The task was to find the biaxial strain in the (010) plane that brought the volume per atom of TaAlO4 (Pbcn) to 9.90 Å³, within 0.01 Å³. Calculations were done with PET-MAD-S 1.6 in UPET 0.3.1. Only the settings -1, -0.5, 0, +0.5 and +1 % were accessible to the calculations.

The first run, at 0 %, gave 10.02 Å³. So far the value had been too high. As stretching a crystal usually gives it more volume, the search continued at -1 %, where the result was 9.90 Å³. It was within the tolerance, so the search stopped there.